Finding the biaxial strain in the (001) plane at which HfVO4 (P-42_1m) reaches a given density

The problem is to find the biaxial strain in the (001) plane at which the density of HfVO4 (P-42_1m) reaches 7.05 g/cm³, within 0.02 g/cm³. Calculations with MACE-MPA-0 in MACE are used to answer it. The admissible settings for a run are -2, -1, 0, +1 and +2 %. No other values can be treated.

A first calculation at -1 % gives a value of 7.12 g/cm³. Because stretching a crystal usually lowers its density, a result that is too high tells us on which side of the current setting to look. The next run uses 0 % and yields 7.04 g/cm³. This value is close enough to 7.05 g/cm³, and the search is complete after two runs.